Picking a crystal by its band gap among crystals of space group Pm that contain nitrogen

The goal: among 8 crystals of space group Pm that contain nitrogen, find a band gap of 0.327 eV. Within 0.080 eV is fine. The band gap comes from vdW-DF-C09, run in SIESTA 5.4.2, candidate by candidate. Earlier calculations gave the volume per atom for every candidate. The table lists them.

```
candidate	volume per atom (Å³)
Ge5SnN8	13.136
GaIn3SbN3	19.220
Si2Ge3SnN8	12.510
SiGe5N8	12.305
SiGe3Sn2N8	13.557
HfGe5N8	13.331
Ge3Sn3N8	14.575
Si3Ge3N8	11.609
```

Earlier results on crystals of space group Pm that contain nitrogen tell us something. Volumes per atom and band gaps mostly move in opposite directions there. A larger volume per atom points to a smaller band gap. That guides the search.

Start with GaIn3SbN3. It comes out at 0.000 eV.

Below target. Next is Ge3Sn3N8, whose volume per atom is smaller, at 14.575 Å³. We get 0.334 eV.

This crystal fits. The search ends here.